Goal: find which of 11 crystals of space group I-4 comes to a minimum direct gap of 0.83 eV, within 0.06 eV. I ran BEEF-vdW in VASP, one candidate after another.

I collected the formation energy of the candidates from earlier calculations in this table:

```
candidate   formation energy (eV/atom)
ZrHfGe2O8                      -2.6020
MgCdGe2P4                      -0.2206
MgCdSn2P4                      -0.2250
TiAlAgTe4                      -0.3681
HfGe2SnO8                      -2.0873
ZrAlAgTe4                      -0.4163
MgBeGe2As4                     -0.1784
MgBeSi2As4                     -0.2016
ZnBeGe2N4                      -0.3325
AlAgSnTe4                      -0.2672
MgCdSi2P4                      -0.3312
```

Among crystals of space group I-4, a higher formation energy has mostly gone with a smaller minimum direct gap in earlier results, so I let that guide which candidate to try. The search starts at ZrAlAgTe4, whose minimum direct gap is 1.22 eV. Since the result is above the target, I picked MgBeGe2As4, with a higher formation energy of -0.1784 eV/atom. Its result is 0.56 eV. From a linear estimate over the last two runs, the formation energy should be about -0.2757 eV/atom. The closest remaining candidate is AlAgSnTe4 at -0.2672 eV/atom, which gives 0.78 eV. This crystal is the match, and the search is finished after three runs.